Search among 11 crystals of space group Cmmm for a Fermi velocity of 5.2 ×10⁵ m/s, tolerance 0.1 ×10⁵ m/s. Each candidate run separately with PW91 in FLEUR. Structures were relaxed beforehand with a different method, PBEsol.

Candidates and their mean atomic mass, known in advance:

| candidate | mean atomic mass (u) |
|---|---|
| Co2NiPd | 70.7 |
| HfSi | 103.3 |
| AgW3 | 164.8 |
| TiNbGe2 | 71.5 |
| TiVGe2 | 61.0 |
| NbMn | 73.9 |
| InCo2Ni | 72.8 |
| MnCu3 | 61.4 |
| Co2NiRu | 69.4 |
| NbRu | 97.0 |
| TiTaGe2 | 93.5 |

For crystals of space group Cmmm, a higher mean atomic mass mostly goes with a higher Fermi velocity. That is from earlier results. We use it to pick the next candidate. Run 1 is TiTaGe2. Its Fermi velocity comes out at 4.5 ×10⁵ m/s. This is below the target, so a crystal with a higher mean atomic mass is next: HfSi, with 103.3 u. It gives 5.2 ×10⁵ m/s. This crystal is the one we wanted. Search done after two runs.